Among 13 crystals of 5 elements, one with an effective electron mass of 0.549 mₑ is sought. The tolerance is 0.040 mₑ. Calculations use mBJ in VASP 6.6.1 and cover one candidate per run. Structures were not relaxed in this step. They had been relaxed beforehand with PBE. Earlier calculations give the band gap for every candidate. The table lists them.

| candidate | band gap (eV) |
|---|---|
| YSc4Al4InN10 (P-1) | 1.907 |
| Mg2ZnHgTe3Se (Aem2) | 1.695 |
| ZnAgP2HO7 (P-1) | 4.352 |
| ScAlGa6In4N12 (Cm) | 1.630 |
| Mg4Hf2SiSnN8 (P1) | 3.493 |
| Cd5HgTe2SeS3 (Pm) | 1.171 |
| MgSn2Pb2Te2Se3 (Cm) | 0.782 |
| Zr2Si2GeSnN8 (Pm) | 2.753 |
| LuScTaNbO8 (P2) | 4.439 |
| HfSi2Ge2Sn3O16 (Pmm2) | 3.065 |
| SrTiSnPbO6 (P4_2/mmc) | 3.335 |
| Ga4Ag4TeSeS6 (P1) | 1.783 |
| KLiTaNbO6 (R3) | 3.469 |

Earlier results cover crystals of 5 elements. Within this group, the effective electron mass is mostly larger when the band gap is larger. This trend guides the next choice.

The first calculation is for ScAlGa6In4N12. The result is 0.211 mₑ.

The result falls short. The search moves to a larger band gap. The candidate is YSc4Al4InN10, at 1.907 eV. The result is 0.562 mₑ.

This is the crystal looked for. The search concludes.